Which share of Mo replaced by W brings the mean nearest-neighbour distance of MoTe2 (single layer) to 2.748 Å, give or take 0.001 Å? The calculations below, done with PBE in GPAW 26.7.0, settle it. As for the grid, it covers 0, 25, 50, 75 and 100 % and nothing in between, since no other settings could be run.

At 0 %, the first calculation comes out at 2.741 Å.

With the first run at the end of the range already too low, the search could only move one way. Running 50 % gave 2.748 Å.

Done: 50 % gives 2.748 Å, close enough to 2.748 Å, after two runs.